I searched for the strain along [0001] under uniaxial stress that gives Co2Ni2CuPd (P3m1) a volume per atom of 12.19 Å³, accepting a deviation of 0.01 Å³. All runs used MACE-MPA-0 with MACE. Runs are possible at -2, -1, 0, +1 and +2 % and at no other settings.

At 0 %, the calculation gives 12.04 Å³. Because stretching a crystal usually gives it more volume, and the current value is too low, the appropriate next step is +2 %. The run there gives 12.19 Å³. With the result inside the tolerance, the search stops at this point.